Using PBEsol in VASP 6.6.1, we look for the biaxial strain in the (100) plane at which the density of NbGaPb2O6 (P4/mmm) equals 8.81 g/cm³ to within 0.01 g/cm³. Keep in mind that calculations are available only at -0.5, 0, +0.5 and +1 %, so the answer has to be one of these settings.

Starting at 0 %, we find 8.93 g/cm³.

So far the result is too high. Recall that stretching a crystal usually lowers its density. Following that, we try +0.5 % next and obtain 8.87 g/cm³.

A linear estimate from the last two points puts the target near +1.00 %. We take the closest setting, +1 %, and obtain 8.81 g/cm³.

That is within the tolerance, which ends the search after three runs.